The target is a volume per atom of 10.231 Å³, within 0.300 Å³, among 9 crystals that contain vanadium. Each candidate is calculated in turn with PBE, using VASP.

The mean atomic mass of each candidate is already known:

| candidate | structure | mean atomic mass (u) |
|---|---|---|
| VZnCoGe2 | Pmma | 64.10 |
| TaVO4 | Cmmm | 49.31 |
| HfTi2VO8 | P422 | 37.76 |
| VSiSnC | P3m1 | 52.44 |
| Li2VOsO6 | R3 | 35.10 |
| TmVSi2 | I4_1/amd | 69.01 |
| TaV2Ga2 | P4/mbm | 84.46 |
| TiVMoC2 | R3m | 43.76 |
| ZrVSiGe | Pmm2 | 60.72 |

For crystals that contain vanadium, earlier results show that the volume per atom is mostly larger where the mean atomic mass is higher. This rule guides which candidate comes next.

A first calculation, for Li2VOsO6, yields 9.805 Å³. The value is below the target. A candidate with a higher mean atomic mass, HfTi2VO8 at 37.76 u, gives 10.030 Å³. That value meets the target of 10.231 Å³, so this crystal is the one looked for.